We want to find the thickness of a film with (110) faces at which ZnBeO2 (I-42d) has an ionisation energy of 6.41 eV, give or take 0.01 eV. To find it, we run PBEsol in GPAW 26.7.0. One thing to keep in mind: the structures were relaxed beforehand with a different method, PBE. The set of possible runs is limited to 4.6, 6.1, 7.6 and 9.1 Å.

We start at 4.6 Å and get 6.28 eV. So the opening run was at the edge of the range, and it gave too low a value. There is no room to go further out, which means every remaining candidate is on one side. We take 7.6 Å next and get 6.33 eV.

That went the right way without reaching the target. Going further, to 9.1 Å, gives 6.40 eV. That meets the target of 6.41 eV within the tolerance. The search took three runs in total.